Search among crystals of space group Cmmm for a target transverse speed of sound

This entry searches 15 crystals of space group Cmmm for one with a transverse speed of sound of 3.40 km/s, within 0.08 km/s. Candidates are calculated one by one with PET-MAD-S 1.6 in UPET.

The table lists the mean atomic mass of all candidates, known beforehand.

```
candidate  mean atomic mass (u)
HfTa2NbN4                 86.17
NbW3                     161.11
NaAsF4                    28.98
CsPbCl2F                  86.00
Al7Ir                     47.64
W2MoS9                    62.68
VMoGe4                    72.90
TaNb                     136.93
YSc2F9                    29.15
NbW                      138.37
Hf3TiN4                   79.92
NbMo                      94.43
BiSbO4                    65.79
TiTaMo4                  102.10
Al7Ag                     37.09
```

For crystals of space group Cmmm, earlier results indicate that the transverse speed of sound is mostly lower where the mean atomic mass is higher. The search uses this to decide which candidate to try. The first candidate is TiTaMo4. Its transverse speed of sound is 2.92 km/s. This is too low. The next candidate is VMoGe4, whose mean atomic mass is lower, at 72.90 u. It gives 4.04 km/s. A straight line through the last two points meets the target near a mean atomic mass of 89.59 u. Among those left, HfTa2NbN4 is nearest with 86.17 u. Its result is 2.62 km/s. A linear estimate from the last two results gives a mean atomic mass of about 78.88 u. The nearest candidate left is Hf3TiN4 (79.92 u). Result: 3.39 km/s. This is the crystal searched for. The search ends.